We search for the share of Sn replaced by Si that brings the lattice parameter a of Sn (I4_1/amd) to 5.478 Å, allowing 0.090 Å, using vdW-DF-cx in SIESTA 5.4.2. Runs are possible only at 0, 25, 62.5, 75 and 100 %, so the answer is limited to these settings.

The first run, at 25 %, gives 5.682 Å. The first value is too high, and one point gives no direction. The run at 0 % returns 5.895 Å.

Drawing a straight line through the last two points gives about 49 %. The nearest setting we can use, 62.5 %, yields 5.245 Å. Neither 25 % nor 62.5 % meets the tolerance, although the target of 5.478 Å lies between their results and the two settings are neighbours. The closest result is 5.682 Å, from 25 %. Drawing a straight line between both results gives about 43 % for the target.